This section shows how to search a set of 14 crystals that contain nickel for a Grüneisen parameter of 1.684, within 0.030. The Grüneisen parameter of each candidate is calculated in turn with PBEsol in VASP. The following table gives the formation energy for every candidate. These values were obtained in earlier calculations.

\begin{tabular}{lrr}
\hline
candidate & structure & formation energy (eV/atom) \\
\hline
Sc2AlNi3 & P-3m1 & -0.565 \\
NiS & R3m & -0.473 \\
LuNi2Si2 & I4/mmm & -0.889 \\
NiW2B2 & Immm & -0.500 \\
NiRu2Mo & P-6m2 & 0.128 \\
YNi2Si2 & I4/mmm & -0.927 \\
HfAlNi2 & Heusler & -0.656 \\
HfTi3Ni4Sn4 & P-43m & -0.610 \\
Ni3Ge & Cu3Au type & -0.349 \\
Hf3TiNi4Sn4 & P-43m & -0.660 \\
TiNiGe & half-Heusler & -0.743 \\
Sc4Ni3PdSb4 & P-43m & -0.971 \\
ZrNiGe & half-Heusler & -0.845 \\
AlNi & WC type & -0.475 \\
\hline
\end{tabular}

To choose among the candidates, we can draw on earlier results for crystals that contain nickel. In these, crystals with a higher formation energy mostly have a larger Grüneisen parameter.

1. For the first run we choose Ni3Ge, and obtain 2.155.
2. The result lies above the target. We therefore turn to YNi2Si2, which has a lower formation energy of −0.927 eV/atom, and obtain 1.680.

This crystal therefore meets the target of 1.684, and the search is complete. It took two runs.